Searching films that contain zirconium for a given density of states near the Fermi level

The search covers 10 films that contain zirconium, looking for a density of states near the Fermi level of 1.22 states/eV per atom give or take 0.05 states/eV per atom. Each candidate is calculated in turn, with PBEsol in GPAW 26.7.0. Earlier calculations give the mean nearest-neighbour distance of each candidate, as listed below.

| candidate | crystal structure | film | mean nearest-neighbour distance (Å) |
|---|---|---|---|
| ZrHfC2(11-20) | R-3m | 9.8 Å | 2.2204 |
| ZrTa2C3(10-10) | P-3m1 | 11.0 Å | 2.1165 |
| Zr2HfN3(10-10) | P-3m1 | 5.5 Å | 2.0716 |
| Zr4Zn2CoPd(110) | – | 10 Å, Co at the surface | 2.7047 |
| Zr3Hf(0001) | P6_3/mmc | 10.2 Å | 3.0084 |
| Zr2Ir(101) | I4/mcm | 8.5 Å | 2.6469 |
| MgZr2Hf2Zn(110) | – | 9 Å, Mg at the surface | 2.8455 |
| ZrSi(110) | Cmcm | 14.0 Å | 2.5611 |
| Zr5Ga9Si6(100) | – | 10 Å, Si at the surface | 2.6789 |
| Zr2Ag(001) | I4/mmm | 6.0 Å | 2.9350 |

For films that contain zirconium, earlier results link a larger mean nearest-neighbour distance with a higher density of states near the Fermi level in most cases. That trend steers the choice of candidate.

1. Starting with Zr5Ga9Si6(100), the result is 0.32 states/eV per atom.
2. Since the value is too low, Zr3Hf(0001) is chosen for its larger mean nearest-neighbour distance of 3.0084 Å. Its result is 1.46 states/eV per atom.
3. Linear estimate from the last two results: a mean nearest-neighbour distance of about 2.9390 Å. The closest remaining candidate is Zr2Ag(001), at 2.9350 Å. It gives 1.78 states/eV per atom.
4. For Zr2Ag(001), the result moved away from the target rather than towards it. Mean nearest-neighbour distance is therefore not the whole story. The search continues. Since the value is too high, Zr4Zn2CoPd(110) is chosen for its smaller mean nearest-neighbour distance of 2.7047 Å. Its result is 1.19 states/eV per atom.

This is the crystal in question, and the search ends.